Among 10 crystals of space group Amm2, we look for one whose minimum direct gap is 2.644 eV, to within 0.100 eV. Each candidate is calculated in turn with PBE+D3(BJ), using GPAW. Before these calculations were made, the structures were relaxed with PBEsol, a different method.

For every candidate the mean atomic mass is already known, and the table below lists it.

```
candidate	mean atomic mass (u)
Al4SiSnO10	25.92
MgZn3O4	35.56
MgZnCd2Se4	78.80
MgZn2CdSe4	72.92
Ga4SiSnO10	36.60
MgZn2CdO4	41.43
In4SiSnO10	47.88
CsPbBr3	115.96
Li8SiGeO8	15.79
GaIn3As2P2	78.25
```

For crystals of space group Amm2, previous results indicate that the mean atomic mass and the minimum direct gap tend to move in opposite directions, those with a higher mean atomic mass mostly having a smaller minimum direct gap. We use this to pick candidates.

The search starts with MgZn2CdO4. Its minimum direct gap is 0.758 eV. This is too low, so the next candidate should have a lower mean atomic mass: Li8SiGeO8, with a mean atomic mass of 15.79 u. It gives 4.696 eV. A straight line through the last two results puts the target at a mean atomic mass of about 29.15 u. Of the remaining candidates, Al4SiSnO10 comes nearest, at 25.92 u, and it gives 3.815 eV. A linear estimate from the last two results places the target near a mean atomic mass of 39.38 u. The closest candidate left is Ga4SiSnO10, with 36.60 u. It yields 2.709 eV. This crystal is therefore the one we were looking for.